## Matching the transverse speed of sound to a target across crystals of space group P4/mmm

Which of 10 crystals of space group P4/mmm has a transverse speed of sound of 3.90 km/s, within 0.06 km/s? The transverse speed of sound is calculated with PET-OMat-S in UPET, one candidate at a time. Already available for every candidate is its mean atomic mass:

| candidate | mean atomic mass (u) |
|---|---|
| SrCa2AsBr3 | 68.9 |
| FeRu6Sb | 98.0 |
| Al3Cu2Ru | 51.5 |
| Al7Cu2Ru5 | 58.7 |
| SrCaO2 | 39.9 |
| Zr2ZnPd | 88.6 |
| FeNi | 57.3 |
| Al6Cu3PtRu2 | 62.5 |
| TiFe2Mo | 63.9 |
| MgTiPt2 | 115.6 |

Among crystals of space group P4/mmm, a higher mean atomic mass has mostly gone with a lower transverse speed of sound in earlier results, and the search uses this. First run: SrCa2AsBr3, giving 2.44 km/s. Below the target. Next is SrCaO2, whose mean atomic mass is lower at 39.9 u, with a result of 3.88 km/s. It meets the target 3.90 km/s, and the search ends with this crystal.